This part of the report searches 15 crystals of two elements for one with a Young's modulus of 240 GPa, within 10 GPa, and the Young's modulus of each candidate is calculated in turn with PET-OMat-S in UPET. The volume per atom of each candidate is already known from earlier calculations and is listed in the table below.

| candidate | structure | volume per atom (Å³) |
|---|---|---|
| GdPt5 | P6/mmm | 18.47 |
| PbSe | rock salt | 30.04 |
| MnW | P4/mmm | 13.50 |
| VW3 | Cmmm | 15.52 |
| PdSi | CsCl type | 14.28 |
| FePd9 | P-6m2 | 15.08 |
| InNi | CsCl type | 15.59 |
| SiO2 | R32 | 16.40 |
| NiPd | P3m1 | 13.24 |
| Co2Ni5 | Immm | 10.77 |
| ZnAu3 | Cu3Au type | 17.18 |
| Ni4W | I4/m | 11.67 |
| VN | WC type | 8.61 |
| RuW | Pmma | 15.01 |
| Fe4N | Pm-3m | 10.82 |

Earlier results for crystals of two elements show that those with a larger volume per atom mostly have a lower Young's modulus, and this trend was used to guide the choice of candidates.

I started with FePd9, and its Young's modulus comes out as 112 GPa.

Since the result is too low, I chose a crystal with a smaller volume per atom next, namely Co2Ni5 (10.77 Å³), and it gives 247 GPa.

This meets the target of 240 GPa within the tolerance, so the search ends with this crystal after two runs.